We want the density of YSb (rock salt) at 5.997 g/cm³, within 0.020 g/cm³, and need the pressure that gets us there. Method: PW91, program: SIESTA. The available settings are limited to 0, 1.5, 3 and 4.5 GPa, and the answer must be sought among these.

At 0 GPa the first run comes out at 5.866 g/cm³. 1.5 GPa is the next setting to try, since the current value is too low and pressure raises the density. It comes out at 5.998 g/cm³. Close enough to 5.997 g/cm³, so we're done. If we interpolate between the runs, the exact value of 5.997 g/cm³ falls at about 1.49 GPa.